Which of these 13 crystals that contain arsenic has a minimum direct gap of 4.10 eV, give or take 0.05 eV? We work through them one by one with PBE+D3(BJ) runs in GPAW. The crystal structures were relaxed beforehand with PBEsol.

The candidates with their known mean atomic mass:

```
candidate,mean atomic mass (u)
In3AsP2 (Imm2),80.22
Mg2AsI (R3m),62.61
AlIn4As3P2 (C2),77.30
MgZnAsF (P3m1),45.90
AlGa2As2P (P3m1),57.87
Al2SbAs (Pmn2_1),62.66
Ga2InAsP2 (Imm2),65.19
Al3AsP2 (Imm2),36.30
Ga3AsP2 (P3m1),57.67
AlAsO4 (P3_221),27.65
AlGa3As3P (Pm),61.49
In5As2P3 (Cm),81.69
SrGa2As2 (P2_1/c),75.38
```

The choice is guided by earlier results for crystals that contain arsenic, where a higher mean atomic mass mostly came with a smaller minimum direct gap. Starting with MgZnAsF: 1.08 eV. Below target. Next is AlAsO4, with a lower mean atomic mass (27.65 u). Result: 4.08 eV. This is the crystal we were looking for, found after two runs.